### Screening crystals that contain scandium for a target effective hole mass

This search goes through 10 crystals that contain scandium, one at a time, until one shows an effective hole mass of 0.18 mₑ within 0.03 mₑ. Method: vdW-DF-cx in SIESTA.

Earlier calculations give the band gap of every candidate:

| candidate | band gap (eV) |
|---|---|
| ScPdP (half-Heusler) | 0.581 |
| ScInO3 (C2/m) | 2.661 |
| Sc2Br3Cl3 (R3) | 2.873 |
| Sc2Al3InN6 (Cm) | 1.592 |
| ScPdAs (half-Heusler) | 0.475 |
| ScGe2SbTe5 (P3m1) | 0.379 |
| ScB2N3 (Fmm2) | 0.413 |
| ScAlN2 (R-3m) | 0.778 |
| YSc6InN8 (Cmmm) | 0.390 |
| Sc2AlInN4 (P4/mmm) | 0.830 |

Guide for the choice: in earlier results for crystals that contain scandium, band gap and effective hole mass mostly rise together, a larger band gap with a larger effective hole mass. The search begins with ScPdP, whose effective hole mass is 0.23 mₑ. The value lies above the target. A smaller band gap is called for, and ScPdAs, at 0.475 eV, gives 0.19 mₑ. Found after two runs: this crystal is within the tolerance of the target value.